## Finding a target minimum direct gap for HfO2 (rutile) by varying the biaxial strain in the (001) plane

Our question is simple to state: what biaxial strain in the (001) plane brings the minimum direct gap of HfO2 (rutile) to 3.83 eV, to within 0.01 eV? Calculations with PBE in VASP 6.6.1 will tell us. Runs are available at -2, -1, 0, +1 and +2 % and at no other settings.

The first run, at +2 %, gives 3.78 eV.

The value from the first run, made at the end of the range, is too low. The remaining settings all lie on one side, so +1 % comes next. It yields 3.83 eV.

That is within the tolerance, and no further runs are needed.